# Finding the strain along [100] under uniaxial stress at which ZnSiN2 (Pna2_1) reaches a target band gap

For ZnSiN2 (Pna2_1), the strain along [100] under uniaxial stress is sought at which the band gap comes to 3.50 eV, with a tolerance of 0.01 eV. Each run is a PBE calculation in CP2K. The crystal structures used in these calculations had previously been relaxed with PBEsol. Calculations are available only at -1.5, -0.75, 0, +0.75 and +1.5 %.

The initial run is made at +0.75 % and gives 3.54 eV. This is too high, and a single run does not show which direction lowers it, so a second run is made at +1.5 %. It gives 3.50 eV. The value falls within the tolerance, which ends the search after two runs.